The minimum direct gap across crystals that contain indium and how to locate a target value

Here we search 10 crystals that contain indium for a minimum direct gap of 0.7 eV within 0.1 eV. We run HSE06 calculations in VASP 6.6.1, one candidate after the other. Keep in mind that the structures were not relaxed with the same method: the relaxation was done with PBEsol. The mean atomic mass of all candidates is known beforehand and is given in the table.

```
candidate  structure  mean atomic mass (u)
Al2GaInN4         Cm                 36.82
ZnIn6SiN8         Pm                 55.90
In2TeS        Pmn2_1                 97.32
AlIn3N4         P3m1                 53.43
In2O3           C2/m                 55.53
InSbTe2Se         Cm                114.15
AlIn5As6       P-4m2                 87.55
YInN2             Pm                 57.94
ScAl2InO6         Cm                 30.97
AlInCu2O4       P2/m                 41.61
```

We can use what is known about crystals that contain indium. In earlier results, those with a higher mean atomic mass mostly had a smaller minimum direct gap, and we choose the next candidate accordingly.

The first candidate is Al2GaInN4, and its minimum direct gap comes out as 3.0 eV.

To bring the result down, we pick a crystal with a higher mean atomic mass, namely AlIn5As6 at 87.55 u. The calculation gives 0.8 eV.

This crystal meets the target of 0.7 eV within the tolerance, so it is the one we were looking for. The search took two runs.